### Biaxial strain in the (010) plane and the mean nearest-neighbour distance of Y2ScNbO7 (Cm)

The question addressed here is at which biaxial strain in the (010) plane the mean nearest-neighbour distance of Y2ScNbO7 (Cm) comes to 1.985 Å, allowing a deviation of 0.001 Å. Calculations with PBE, run in VASP, are used to answer it. The settings available for runs are -2.4, -1.2, 0, +1.2 and +2.4 %, and each run uses exactly one of them.

A first calculation at 0 % returns 1.979 Å.
The value so far was too low, and since stretching a crystal usually moves its atoms apart, the search moved to +1.2 %, which gave 1.981 Å.
A linear estimate from the last two runs places the target near +3.6 %, so the next run is made at the nearest available setting, +2.4 %. It yields 1.985 Å.
The run at +2.4 % gives 1.985 Å, which meets the target of 1.985 Å. In all, three runs were needed.